We searched for the biaxial strain in the (010) plane that gave GaInS3 (Cmc2_1) a strain normal to the plane of 0.936 %, within 0.100 %. The calculations used rVV10 in the unnamed code. The answer had to come from runs at -1.5, -0.75, +0.75 and +1.5 %. Those were the only settings allowed.

The search began at −0.75 %, which gave 0.639 %. So far the result was too low. It is known that a crystal that is stretched in a plane usually gets thinner across it. That pointed to −1.5 % as the next setting. The run gave 1.319 %. Results for the neighbouring settings −1.5 % and −0.75 % bracketed the target of 0.936 %. Neither was close enough. The best was −0.75 %, with 0.639 %. A straight line between the two results hit the target at about −1.08 %. No setting was found.